At which biaxial strain in the (001) plane does the mean nearest-neighbour distance of MnCoNi2 (Pmm2) come to 2.3529 Å, within 0.0050 Å? This is determined by calculations with PBEsol in VASP 6.6.1. No settings other than -4.5, -3, -1.5 and 0 % can be run.

At 0 %, the first calculation yields 2.4483 Å.

The result so far is too high, and stretching a crystal usually moves its atoms apart. On that basis the search continues with -1.5 %, which returns 2.4286 Å.

Not far enough yet. At -3 %, further along, the value is 2.3916 Å.

A straight line through the two latest points meets the target near -4.6 %, so -4.5 % is chosen. Result: 2.3546 Å.

This is within tolerance of the target, and the search ends.